At which biaxial strain in the (0001) plane does W2TeSe3 (P3m1) reach an effective hole mass of 0.89 mₑ, within 0.01 mₑ? We determine this by PBE+D3(BJ) calculations with VASP. In this protocol, the allowed settings are fixed to -1, 0, +1 and +2 %. Intermediate settings cannot be run.

The starting point is 0 %, with a result of 0.95 mₑ. That is too high. With one run we cannot tell which way to go, so a second run is made at +1 %. It gives 0.88 mₑ. That is close enough to the target, and no further run is needed.